Search for the share of Mn replaced by Re that sets the density of Mn3CdGe2 (P6/mmm)

This section searches for the share of Mn replaced by Re that gives Mn3CdGe2 (P6/mmm) a density of 8.670 g/cm³, with a tolerance of 0.300 g/cm³. All runs use r2SCAN, as implemented in the unnamed code. The available settings are limited to 0, 33.3, 50, 83.3 and 100 %.

We start at 0 %, which gives 6.701 g/cm³. Settings on only one side remain after the first run, at an extreme setting, returned a value that is too low. Running 50 % next gives 9.696 g/cm³.

The last two runs, joined by a straight line, point to about 33 %. At 33.3 %, the nearest available setting, the result is 8.605 g/cm³. The result lies within the tolerance, so the search stops here.